Which strain along [001] under uniaxial stress brings the transverse strain of Ga2HgSe4 (I-4) to -0.31 %? We accept anything within 0.06 %. To find out, we run PBEsol in GPAW. There are runs at -1.5, -0.75, +0.75 and +1.5 %. Those are the only settings we can use.

The search begins at +1.5 %, which gives -0.59 %. Right now we are too low. From physics, a crystal that is stretched in one direction usually shrinks across it. So the next run should use +0.75 %. That run gives -0.30 %. That result falls inside the tolerance. The search ends here, with two runs in total.